Reaching a chosen minimum direct gap in GaBO3 (R-3c) by adjusting strain along [0001] under uniaxial stress

At which strain along [0001] under uniaxial stress does the minimum direct gap of GaBO3 (R-3c) reach 4.109 eV, within 0.010 eV? To answer this, calculations with PBEsol in CP2K are run at several settings. For this question we are restricted to runs at -1.6, -0.8, 0, +0.8 and +1.6 %.

The search opens with a run at +1.6 %, and the result is 3.910 eV. The first run already used a setting at one end of the available range, and its value came out too low. Only settings on one side of it are therefore left to try, so the search moves on to +0.8 %, which gives 3.969 eV. A linear estimate from the last two runs places the target at roughly -1.10 %, so the next run is at the nearest available setting, -0.8 %. It gives 4.072 eV. A straight line through the last two runs reaches the target at about -1.37 %. The nearest available setting is -1.6 %, and there the result is 4.115 eV. This lies within the tolerance of the target, so the search ends here.